Calculations with PBEsol in VASP 6.6.1 were used to find at which thickness of a film with (010) faces the electron affinity of Cd4Te2SeS (Cm) came to 3.985 eV, within 0.030 eV. No runs were possible at settings other than 4.4, 6.6, 8.8 and 11 Å.

A first run was made at 8.8 Å, giving 4.141 eV. The value was above the target. With only one run the direction was unknown, so a second run followed at 4.4 Å, giving 3.610 eV. The target was enclosed by the results at 4.4 Å and 8.8 Å, and 6.6 Å, lying between them, came next. The value there was 4.000 eV. Since this lay within the tolerance, the search was complete.